Target: a mean nearest-neighbour distance of 2.2165 Å for BaZr2PbO6 (Pmm2), within 0.0004 Å. Parameter: strain along [001] under uniaxial stress. Method: MACE-MPA-0 in MACE. Calculations are available only at the following settings: -1.6, -0.8, 0, +0.8 and +1.6 %.

Run 1 at -1.6 % gives 2.2182 Å. Run 1 was made at an extreme setting. Its result exceeds the target, which leaves the settings on one side as the only candidates. -0.8 % follows and yields 2.2175 Å.

A straight line through the last two runs reaches the target at about +0.34 %. The nearest available setting is 0 %, which gives 2.2154 Å. The search ends without a match. Between the adjacent settings -0.8 % and 0 % the result crosses the target of 2.2165 Å, yet both results lie outside the tolerance. Best result: 2.2175 Å, at -0.8 %. Estimated setting for 2.2165 Å by linear interpolation: about -0.42 %.